## Screening crystals of space group Cm for a given minimum optical phonon frequency

The question here is which of 12 crystals of space group Cm has a minimum optical phonon frequency of 150 cm⁻¹, within 3 cm⁻¹. The minimum optical phonon frequency was calculated with PET-MAD-S 1.6 in UPET, for one candidate at a time.

The following table lists the mean nearest-neighbour distance of each candidate, taken from earlier calculations.

| candidate | mean nearest-neighbour distance (Å) |
|---|---|
| Ga2InAsN2 | 2.073 |
| MgCd3Se2S2 | 2.528 |
| ZrSiC2 | 1.961 |
| Zn4TeS3 | 2.378 |
| PtSnTe2S2 | 2.553 |
| Cd4TeS3 | 2.583 |
| Si4Ge4PbC | 2.247 |
| Si4Ge4SnC | 2.235 |
| InB5N6 | 1.535 |
| Ga2BiN3 | 1.994 |
| Hg4TeS3 | 2.591 |
| AlIn4P5 | 2.479 |

In earlier results for crystals of space group Cm, the mean nearest-neighbour distance and the minimum optical phonon frequency mostly move in opposite directions, so that a larger mean nearest-neighbour distance goes with a lower minimum optical phonon frequency. We use this to pick candidates.

Starting with PtSnTe2S2, we obtain a minimum optical phonon frequency of 56 cm⁻¹. The result falls short of the target, which points to a crystal with a smaller mean nearest-neighbour distance. For InB5N6, with 1.535 Å, the value is 151 cm⁻¹. This crystal is the one we were looking for, and the search ends here.